Calculations with PBE+D3(BJ), performed in VASP 6.6.1, are used to determine the pressure at which HfPtSe4 (P2/m) attains a volume per atom of 22.47 Å³, to within 0.10 Å³. The set of settings at which calculations were possible is limited to 0, 2, 4, 6 and 8 GPa.

A first run is made at 8 GPa, giving 19.43 Å³. The search has so far produced a value that is too low. As pressure lowers the volume per atom, the next run is made at 6 GPa, which returns 20.02 Å³. A straight line through the preceding two runs meets the target at approximately -2.3 GPa. Since 0 GPa is the nearest setting available, the calculation is made there, giving 22.40 Å³. This value meets the target of 22.47 Å³ within the tolerance, so no further runs are required.